The runs below search for the share of Te replaced by Se that gives TaVTe8 (P422) a formation energy of -0.414 eV/atom, allowing 0.010 eV/atom either way. They were done with PBE in GPAW 26.7.0. Calculations exist at 0, 37.5, 50, 87.5 and 100 %. Settings in between were not run.

At 0 %, the first calculation gives -0.217 eV/atom. The search started at one end of the available settings. That first value is too high, so the remaining candidates all lie on one side, and 50 % comes next. Its result is -0.339 eV/atom. Following a straight line through the two most recent runs, the target would be met at roughly 81 %. At 87.5 %, the nearest setting, the result is -0.417 eV/atom. Since this falls within the tolerance, the search is complete.